The aim is to find the thickness of a film with (010) faces at which the band gap of Cd3TeSeS (Imm2) reaches 1.06 eV, within 0.03 eV. This is determined by calculations with PBE in VASP 6.6.1. The admissible settings for a run are limited to 4.4, 6.6, 8.9 and 11.1 Å.

The search begins at 4.4 Å, where the result is 1.63 eV.

At the limit of the range the value obtained was higher than required. The search therefore moves inward to 8.9 Å, for which the calculation gives 1.15 eV.

The last step went the right way but not far enough, so the next run is made further on, at 11.1 Å. It gives 1.05 eV.

This satisfies the tolerance. In total the search comprised three runs.